Selecting among crystals of space group P4/mmm by maximum atomic spin moment

Among 9 crystals of space group P4/mmm, the one with a maximum atomic spin moment of 2.981 μB, within 0.080 μB, was sought by calculating one candidate after another with r2SCAN in the unnamed code. The crystal structures used here had been relaxed beforehand with PBE.

The following table gathers the density of states near the Fermi level of the candidates, taken from earlier calculations.

| candidate | DOS within 0.2 eV of the Fermi level (states/eV per atom) |
|---|---|
| Ba2VSbO6 | 0.25 |
| Fe7NiN2 | 0.56 |
| Al2CoRh | 0.27 |
| Fe2CoPd | 0.40 |
| Mn6Zn2BN | 0.40 |
| FeNi | 0.62 |
| Al2CoPt | 0.27 |
| Ti2NbPbO6 | 0.32 |
| BaLaCo2O6 | 0.50 |

Among crystals of space group P4/mmm, a higher density of states near the Fermi level has mostly gone along with a larger maximum atomic spin moment in earlier results, which served as a guide in this search.

Starting with BaLaCo2O6, the calculation yields 2.000 μB. Being too low, the result leads to FeNi, a candidate with a higher density of states near the Fermi level of 0.62 states/eV per atom. Its calculation gives 2.968 μB. With a result of 2.968 μB, FeNi meets the target of 2.981 μB, and the search ends after two runs.